# Biaxial strain in the (001) plane and the in-plane stress of CoNiSiGe (P2_1)

The aim of this series of runs is to find the biaxial strain in the (001) plane at which the in-plane stress of CoNiSiGe (P2_1) reaches 2.69 GPa, within 0.50 GPa. Each run is a PBEsol calculation in VASP. The settings available for runs are -2, -1, +1 and +2 %, and each run uses exactly one of them.

At -2 %, the starting point, the calculation yields -5.69 GPa. The result up to here was too low. Given that more stretching needs more tensile stress, the appropriate next setting was +1 %, and it gave 2.71 GPa. The result falls within the tolerance around the target 2.69 GPa, which ended the search after two runs.